Candidates are 9 films with (001) faces. Want work function at 4.61 eV, within 0.04 eV. LDA in GPAW 26.7.0, one at a time. Below is the mean nearest-neighbour distance for every candidate, taken from earlier calculations.

| candidate | crystal structure | film | mean nearest-neighbour distance (Å) |
|---|---|---|---|
| MnSe(001) | rock salt | 5.1 Å | 2.487 |
| AgPtMo2(001) | – | 10 Å, Ag at the surface | 2.686 |
| WSiGe(001) | Cmcm | 4.6 Å | 2.544 |
| MoSiGe(001) | – | 8 Å, Ge at the surface | 2.579 |
| TiSi2(001) | Cmcm | 8.8 Å | 2.447 |
| CoB(001) | Pnma | 7.7 Å | 1.891 |
| HfGe2(001) | – | 9 Å, Hf at the surface | 2.611 |
| Ti2W7(001) | – | 14 Å, Ti at the surface | 2.685 |
| CuS2(001) | Pa-3 | 5.7 Å | 2.142 |

Earlier results on films with (001) faces: as the mean nearest-neighbour distance rises, the work function mostly falls. A larger mean nearest-neighbour distance usually means a smaller work function. This guides which candidate to try.

1. CuS2(001) first. Result: 5.52 eV.
2. Too high. Next comes MoSiGe(001), whose mean nearest-neighbour distance is larger at 2.579 Å. Its result is 4.65 eV.

This is the one. We stop here.